**Search over biaxial strain in the (100) plane for a set density in WMoSe4 (Pmma)**

We want the biaxial strain in the (100) plane that brings the density of WMoSe4 (Pmma) to 8.849 g/cm³, give or take 0.030 g/cm³. Calculations with GFN1-xTB, run in tblite 0.8.0, are used to find it. Runs can only be done at -2, -1, 0, +1 and +2 %. Nothing in between is available.

Starting at −1 %, the result is 8.680 g/cm³.

Current result too low. Physically, stretching a crystal usually lowers its density. That points towards −2 %, which returns 8.834 g/cm³. That is near enough to 8.849 g/cm³. Search finished after two runs.